### Picking a crystal by its maximum zone-centre phonon frequency without LO shift from crystals that contain silicon

The question is which of 16 crystals that contain silicon has a maximum zone-centre phonon frequency without LO shift of 234.99 cm⁻¹, to within 30.00 cm⁻¹. To answer it, we calculate the maximum zone-centre phonon frequency without LO shift candidate by candidate, using PBE in VASP. The table below lists the mean nearest-neighbour distance for each candidate, taken from earlier calculations.

| candidate | structure | mean nearest-neighbour distance (Å) |
|---|---|---|
| OsSi | P2_13 | 2.39 |
| CoWSi2 | P4/mmm | 2.51 |
| MgSiP2 | P3m1 | 2.29 |
| SiPbC2 | P-4m2 | 2.02 |
| YAlSi2O7 | C2/m | 1.71 |
| Zr2TiSiO8 | Cmm2 | 1.91 |
| ZrPtSi | half-Heusler | 2.65 |
| Ta2ZnSi | Pmmm | 2.80 |
| MgSiO3 | C2/c | 1.71 |
| ZrHfCo4Si4 | C2/m | 2.37 |
| ZnSiN2 | P3m1 | 1.79 |
| Si2PbN4 | I-42d | 1.81 |
| Si3Ge2SnN8 | Pm | 1.79 |
| NiSi | Pmmn | 2.35 |
| ZnSiO3 | C2/m | 1.78 |
| Si2PbC3 | P3m1 | 1.94 |

For crystals that contain silicon, a larger mean nearest-neighbour distance mostly goes with a lower maximum zone-centre phonon frequency without LO shift, as earlier results show. That helps us decide which candidate to try. We start with YAlSi2O7. Its maximum zone-centre phonon frequency without LO shift comes out as 999.05 cm⁻¹. To bring the value down, we go to a crystal with a larger mean nearest-neighbour distance: ZrPtSi, at 2.65 Å. This gives 253.82 cm⁻¹. This crystal matches the target of 234.99 cm⁻¹, so we are done after two runs.